The search covers 9 crystals that contain titanium, looking for a formation energy of -2.750 eV/atom with a tolerance of 0.060 eV/atom. Each candidate is calculated separately with SevenNet-l3i5 in SevenNet 0.13.0. The table below lists the mean nearest-neighbour distance of every candidate, taken from earlier calculations.

```
candidate,mean nearest-neighbour distance (Å)
TiCrCN (R3m),2.0403
TiSiO4 (P6_3mc),1.6635
Hf2TiO6 (P-3m1),2.1287
LiTi2O3 (P-3m1),2.0990
TiPb3O6 (P4/mmm),2.1684
HfTiS4 (P2_12_12),2.4193
Mg2TiO4 (I-42d),1.8802
ZrHfTi2VN5 (Imm2),2.1453
TiTaO4 (Cmc2_1),1.9358
```

The choice is guided by earlier results for crystals that contain titanium: in these, a larger mean nearest-neighbour distance mostly comes with a higher formation energy.

Calculation starts with TiSiO4, whose formation energy comes out at -2.906 eV/atom.

A value that is too low calls for a larger mean nearest-neighbour distance, so Mg2TiO4, whose mean nearest-neighbour distance is 1.8802 Å, is calculated next, giving -2.836 eV/atom.

From a linear estimate, the target should correspond to a mean nearest-neighbour distance of about 2.1464 Å. Next is ZrHfTi2VN5, whose mean nearest-neighbour distance of 2.1453 Å is nearest to that, giving -1.573 eV/atom.

Following a straight line through the two latest results, the target lies at a mean nearest-neighbour distance near 1.8983 Å, so TiTaO4 (1.9358 Å), the nearest remaining candidate, is tried and gives -2.724 eV/atom.

This is the crystal sought, and the search ends.